## Finding a crystal of the desired ionisation energy among films with (100) faces

Among 15 films with (100) faces, one was sought whose ionisation energy came to 5.087 eV, to within 0.100 eV. The candidates were calculated one by one with LDA, using SIESTA 5.4.2. Relaxation of the crystal structures had been carried out earlier, with PBE.

Values of the band gap, known for each candidate from earlier work, are given in the table below.

```
candidate        crystal structure    film  band gap (eV)
Al2GaAs3(100)                 Imm2   8.1 Å          1.140
Li3PSe2S2(100)             P-42_1m   9.2 Å          2.051
SnSiO4(100)                P-42_1m   9.1 Å          1.618
HfO2(100)                   Pca2_1  10.6 Å          3.928
CaZrO3(100)                   Pnma   5.8 Å          3.652
Mg3PN(100)                    Pnma   8.9 Å          1.067
TiWO5(100)                  Pmn2_1   9.5 Å          1.004
GaIn2N3(100)                Cmc2_1   5.2 Å          0.179
Al5AsP4(100)                   I-4  13.2 Å          0.399
AlGa2Sb3(100)                 Imm2   8.8 Å          0.728
AlInO3(100)                   C2/m  12.8 Å          2.226
AlIn2N3(100)                Cmc2_1  10.3 Å          0.829
ZnHg2Te2Se(100)              I-4m2   6.7 Å          1.014
Si3GeC2(100)                    C2  10.2 Å          0.197
GaAlAs2(100)                 P-4m2  10.2 Å          0.788
```

For films with (100) faces, earlier work had found that the ionisation energy tended to be higher when the band gap was larger. This served as a guide in choosing candidates. Starting with Li3PSe2S2(100), the calculation gave 5.909 eV. This was too high, so a crystal with a smaller band gap was taken next: Al2GaAs3(100), whose band gap was 1.140 eV. It gave 5.330 eV. The result exceeded the target, and a candidate with a smaller band gap was chosen, AlIn2N3(100) at 0.829 eV. This gave 5.376 eV. The calculation for AlIn2N3(100) went against the rule of thumb and led away from the target. Evidently more than the band gap mattered. The search went on. Since the result was too high, the search moved to Al5AsP4(100), a crystal with a smaller band gap of 0.399 eV. Its value was 5.030 eV. With this, the crystal in question had been found, and the search concluded.